Finding the thickness of a film with (110) faces at which CdSe (zinc blende) reaches a target band gap

Question: at which thickness of a film with (110) faces does the band gap of CdSe (zinc blende) reach 1.222 eV, within 0.020 eV? Calculations with PBEsol in GPAW answer it. Runs are possible only at 6.4, 8.6, 10.7 and 12.9 Å.

We start at 12.9 Å and get 1.116 eV.

The first run uses the setting at one end of the range and gives a value that is too low. Only settings on one side remain, so 10.7 Å comes next. It gives 1.208 eV. This lies within the tolerance, so the search ends after two runs.